Finding the biaxial strain in the (0001) plane at which AlBPN (P-6m2) reaches a target mean nearest-neighbour distance

Problem: for AlBPN (P-6m2), which biaxial strain in the (0001) plane brings the mean nearest-neighbour distance to 1.854 Å within 0.002 Å? Each trial is a PBE+D3(BJ) calculation in Quantum ESPRESSO. Runs are possible only at -0.75, 0, +0.75 and +1.5 %.

We begin at 0 % and obtain 1.826 Å.

With the value too low and given that stretching a crystal usually moves its atoms apart, the search moves to +1.5 %. Result: 1.853 Å.

This matches 1.854 Å within the tolerance, which ends the search.